The share of Se replaced by S at which GeSe (Pnma) reaches a chosen lattice parameter a

We look for the share of Se replaced by S that brings the lattice parameter a of GeSe (Pnma) to 10.7799 Å, allowing a deviation of 0.0200 Å. The runs are rVV10 calculations carried out in the unnamed code. Here the available settings are 0, 25, 50, 75 and 100 %, and results exist for no others.

A first calculation at 25 % yields 11.1115 Å.

That lies above the target. To learn which way to move, we add a run at 75 %, which gives 10.8794 Å.

On a straight line through the last two points, the target lies at about 96 %. The closest setting we can use is 100 %, and there the result is 10.7821 Å.

That is close enough to the target, and the search is complete after three runs.